The thickness of a film with (10-10) faces is sought at which the minimum direct gap of CdTe (wurtzite) comes to 2.088 eV, to within 0.030 eV. Runs use HSE06@PBE with GPAW 26.7.0. The geometries were relaxed with PBEsol prior to these calculations. The entries for this crystal cover 4, 7.9, 11.9 and 15.9 Å and no other settings.

The search begins at 4 Å with a result of 2.480 eV.

Because the first run, at the end of the range, gave too high a value, all remaining candidates lie on one side. The next is 7.9 Å, with a result of 2.107 eV. This value is close enough to 2.088 eV, so no further runs are needed. Total: two runs.